**A chosen maximum atomic spin moment sought among crystals of space group P6_3/mmc**

Among 11 crystals of space group P6_3/mmc, one with a maximum atomic spin moment of 0.415 μB within 0.100 μB is sought. LDA calculations in FLEUR MaX-R8.1, one candidate at a time. Before these calculations, all structures were relaxed with PBE.

Each candidate's density of states near the Fermi level is already known from earlier calculations:

| candidate | DOS within 0.2 eV of the Fermi level (states/eV per atom) |
|---|---|
| GaRu3 | 1.5 |
| MnInPt | 0.7 |
| Fe3Sn | 0.7 |
| Mn3Sn | 1.3 |
| MnPtGe | 0.7 |
| TiCuBi | 1.2 |
| CsCuCl3 | 1.3 |
| CsCoCl3 | 0.9 |
| Co | 1.0 |
| FeSi | 1.3 |
| MnGaPt | 0.7 |

Earlier results for crystals of space group P6_3/mmc show that a higher density of states near the Fermi level mostly goes with a smaller maximum atomic spin moment. This guides the choice of candidates.

Fe3Sn first. Its maximum atomic spin moment comes out as 2.201 μB. Above the target, so a higher density of states near the Fermi level is tried next. TiCuBi, at 1.2 states/eV per atom, gives 0.366 μB. Close enough to 0.415 μB, so this is the crystal sought.